This part concerns CdGeO3 (R-3c). Using PBEsol calculations in GPAW 26.7.0, I search for the biaxial strain in the (0001) plane at which its minimum direct gap is 1.009 eV, give or take 0.030 eV. I have set up calculations at -2, -1, 0, +1 and +2 % only. Settings between these values are not possible.

My first calculation was at 0 %. The result is 1.078 eV.
The value is above the target, and with a single point I cannot tell which way to move. I tried +2 % next and got 0.813 eV.
With the target bracketed by 0 % and +2 %, I chose +1 % between them. The result is 0.949 eV.
The results for 0 % and +1 %, two neighbouring settings, bracket the target of 1.009 eV, but both are outside the tolerance, so the search ends without a match. My closest result is 0.949 eV, for +1 %. A straight line between the two results meets the target at about +0.5 %.